# Shear strain between [100] and [010] as a means of setting the minimum direct gap of LuAlO3 (Imma)

Using VASP 6.6.1 and r2SCAN, a series of runs was performed on LuAlO3 (Imma) to locate the shear strain between [100] and [010] at which its minimum direct gap equals 5.19 eV within 0.01 eV. Results can be obtained at 0, +1.5, +3 and +4.5 %, but not at intermediate or further settings.

The first run, at 0 %, gives 5.17 eV. The value from the first run, taken at an end of the range, was too low. Since the search cannot go further in that direction, it proceeds to +1.5 %, where the value is 5.19 eV. The tolerance is satisfied with this run, which concludes the search after two runs.